The task is to find a band gap of 2.7 eV, within 0.1 eV, among 8 crystals of space group Pnma. Candidates are calculated one at a time using LDA in ABINIT. Structures used here come from earlier relaxations with PBEsol.

For every candidate, the mean atomic mass is known beforehand and given below.

| candidate | mean atomic mass (u) |
|---|---|
| TiB | 29.34 |
| Cs2S | 99.29 |
| MgH2 | 8.77 |
| CsSrBr3 | 92.05 |
| Rb2S | 67.67 |
| TiSi | 37.98 |
| CsPbBr3 | 115.96 |
| TiCu | 55.71 |

Candidates are chosen using a trend seen in earlier results for crystals of space group Pnma. Those with a higher mean atomic mass mostly show a larger band gap. The first result, for TiCu, is 0.0 eV. The result falls short of the target. We move to a higher mean atomic mass and take CsPbBr3 (115.96 u), which yields 2.7 eV. With this, the crystal that was looked for is found.